I want to know at which biaxial strain in the (0001) plane the band gap of LaCl3 (P6_3/m) comes to 4.58 eV, within 0.01 eV. To find out, I run rSCAN calculations in VASP 6.6.1. The geometries were fixed in advance by a relaxation with PBEsol, and these calculations used them as they were. The settings at which I am able to carry out runs are -4.5, -3, -1.5 and 0 %.

The first run, at 0 %, gives 4.54 eV.

Since I began at an extreme setting and the value was too low, every remaining candidate lies on one side of it. I therefore move to -3 % and obtain 4.62 eV.

If I draw a straight line through the last two results, it meets the target near -1.5 %. I run the closest available setting, -1.5 %, and obtain 4.58 eV.

With this I have reached 4.58 eV within the tolerance, after three runs in all.